To establish the share of Cl replaced by Br that gives CsCl (CsCl type) a mean nearest-neighbour distance of 3.5395 Å (tolerance 0.0060 Å), a series of PBEsol calculations was performed with VASP 6.6.1. Runs are available at 0, 33.3, 66.7 and 100 % and at no other settings.

The first calculation, at 100 %, gave 3.6775 Å. An extreme setting was used for the first run, and its value exceeded the target. The remaining candidates therefore all lay to one side of it. Moving to 33.3 % gave 3.5396 Å. The result is within the tolerance, and no further runs were needed. In total the search took two runs.